Target: density of states near the Fermi level of NiPtRu2 (P2/m) equal to 1.462 states/eV per atom within 0.005 states/eV per atom, varying pressure. Method PBEsol, code Elk. All calculations use structures relaxed previously with PBE. There are no runs outside 0, 3, 6 and 12 GPa, so intermediate settings cannot be checked.

The initial calculation at 0 GPa gives 1.552 states/eV per atom. Too high at the extreme setting means the remaining settings are all on one side. The next run uses 6 GPa and returns 1.502 states/eV per atom. A straight line through the last two runs hits the target at about 10.8 GPa. The nearest available setting is 12 GPa, which gives 1.459 states/eV per atom. That is within the tolerance of the target, so the search stops here after three runs.